Which of 14 films that contain antimony has an ionisation energy of 4.905 eV, within 0.070 eV? The ionisation energy is calculated with HSE06 in VASP, one candidate at a time. All calculations start from structures relaxed earlier with PBEsol. Known values of the band gap, from previous calculations, for all candidates:

| candidate | crystal structure | film | band gap (eV) |
|---|---|---|---|
| Ga2SbAs(110) | – | 9 Å, As at the surface | 1.25 |
| In2SbAs(11-20) | R3m | 6.7 Å | 0.75 |
| Ga2InSb2P(010) | Imm2 | 8.6 Å | 0.80 |
| AlIn2Sb2P(010) | Imm2 | 4.4 Å | 1.29 |
| Sn2SbBr(11-20) | P-6m2 | 4.3 Å | 0.75 |
| AlGaSbP(11-20) | P3m1 | 12.3 Å | 1.39 |
| Na3Sb(0001) | P6_3/mmc | 14.2 Å | 1.13 |
| Be5Sn5Sb6As4(110) | – | 11 Å, As at the surface | 0.47 |
| Ga3SbAsP(11-20) | P3m1 | 8.1 Å | 1.48 |
| Al5Sb3P2(11-20) | – | 11 Å, P at the surface | 1.94 |
| Al4GaSb2P3(11-20) | R3m | 8.1 Å | 1.46 |
| Na6BiSb(11-20) | P-6m2 | 13.4 Å | 0.47 |
| Na2BiSbS4(11-20) | – | 8 Å, Sb at the surface | 2.40 |
| InSb(110) | zinc blende | 11.5 Å | 1.19 |

Among films that contain antimony, a larger band gap has mostly gone with a higher ionisation energy in earlier results. The search uses this as a guide.

The first candidate is Ga2InSb2P(010). Its ionisation energy comes out as 4.790 eV. The value is too low. The candidate Na3Sb(0001) has a larger band gap, 1.13 eV, and its result is 3.168 eV. The result for Na3Sb(0001) moved away from the target, against the rule of thumb. The band gap alone does not decide the outcome. The search continues. Since the value is below the target, the search moves to a larger band gap. Na2BiSbS4(11-20), at 2.40 eV, yields 5.258 eV. This is too high, so the next candidate has a smaller band gap: Ga3SbAsP(11-20), with 1.48 eV. It gives 5.276 eV. With Ga3SbAsP(11-20), the value moved away from the target instead of toward it. The band gap is only a rough guide. The search proceeds. Since the value is above the target, the search moves to a smaller band gap. InSb(110), at 1.19 eV, yields 4.880 eV. This matches 4.905 eV within the tolerance. The search ends here.